### Finding the share of Si replaced by Ge at which WSi2 (I4/mmm) reaches a target Debye temperature

The question addressed here is which share of Si replaced by Ge brings the Debye temperature of WSi2 (I4/mmm) to 450 K, to within 6 K, and it is answered by a series of PET-OMAD-S calculations with UPET. Within the present set of calculations, the setting can take only the values 0, 25, 50, 75 and 100 %, and values in between are not accessible.

The first run, at 0 %, gives 570 K. The extreme setting used in the first run produced a value that was too high, which leaves only one side of the range open. The run with 50 % follows and gives 504 K. The linear estimate from the last two runs places the target at roughly 91 %, so the next run is made at 100 %, the nearest setting available. It gives 450 K. This lies within the tolerance around the target of 450 K, so the search ends here after three runs.